### Search over share of Ga replaced by Al for a chosen band gap of GaP (wurtzite)

PBE calculations in VASP 6.6.1 are used to find the share of Ga replaced by Al at which GaP (wurtzite) has a band gap of 1.613 eV, to within 0.030 eV. The available settings are 0, 33.3, 66.7, 83.3 and 100 %, and no runs can be made at other values.

Initial setting 83.3 % gives 1.703 eV. Too high. One run does not show which way to go, so a second run is made at 66.7 %: 1.686 eV. The last step moved toward the target but fell short, so 33.3 % is next. It gives 1.621 eV. This is within the tolerance, so the search ends.